Calculations with PBEsol in VASP are used to locate the pressure at which the lattice parameter c of TaB2 (P6/mmm) reaches 3.2880 Å to within 0.0010 Å. Runs are limited to 0, 2, 4 and 6 GPa, and no intermediate settings are available.

The first run, at 4 GPa, gives 3.2721 Å. So far the value is too low. It is known that pressure usually shortens the lattice parameters. The search therefore moves to 0 GPa, which gives 3.2880 Å. The deviation from the target is now within the tolerance. In all, two runs were made.